This section locates, by PBEsol calculations in VASP 6.6.1, the biaxial strain in the (001) plane for which the strain normal to the plane of V3B4 (Immm) equals −0.595 % within 0.060 %. Calculations are available only at -1.6, -0.8, +0.8 and +1.6 %.

At −1.6 %, the first calculation yields 0.608 %.

It is known that a crystal that is stretched in a plane usually gets thinner across it. As the result was too high, the search moved to +0.8 % and obtained −0.284 %.

A straight line through the last two runs reaches the target at about +1.64 %. The nearest available setting, +1.6 %, gives −0.562 %.

The result meets the target of −0.595 % within the tolerance, ending the search after three runs.